Goal: find a crystal among 14 films that contain fluorine with an ionisation energy of 5.22 eV ± 0.10 eV. Each candidate gets its own PBEsol run in GPAW 26.7.0.

For each candidate, the band gap from earlier calculations is as follows.

| candidate | crystal structure | film | band gap (eV) |
|---|---|---|---|
| BaClF(100) | P4/nmm | 8.7 Å | 5.21 |
| NaF(110) | rock salt | 13.1 Å | 5.00 |
| KAsF6(11-20) | R-3 | 7.4 Å | 5.31 |
| CaZnF4(010) | Cmmm | 14.1 Å | 4.29 |
| BaSrF4(100) | P4/nmm | 4.2 Å | 5.88 |
| BaCdAsF(100) | P4/nmm | 6.6 Å | 0.59 |
| ZrSiN2F2(010) | Fdd2 | 9.8 Å | 2.84 |
| AgHF2(11-20) | R-3m | 9.3 Å | 1.70 |
| CsF(110) | rock salt | 17.1 Å | 4.46 |
| Ba2Cl3F(001) | – | 9 Å, F at the surface | 4.91 |
| NaZnF3(001) | Pnma | 10.8 Å | 3.70 |
| CaHF(110) | half-Heusler | 9.5 Å | 3.86 |
| Cs2InAgF6(110) | Fm-3m | 12.7 Å | 2.06 |
| Cs3H3Br2F4(100) | – | 9 Å, Br at the surface | 4.02 |

Earlier results for films that contain fluorine show that those with a larger band gap mostly have a higher ionisation energy as well. That guides which candidate to try.

1. Starting with CaHF(110), the calculated ionisation energy is 4.77 eV.
2. That's too low, so next is a crystal with a larger band gap: CsF(110), at 4.46 eV. It gives 5.20 eV.

This crystal fits the target of 5.22 eV. The search ends here.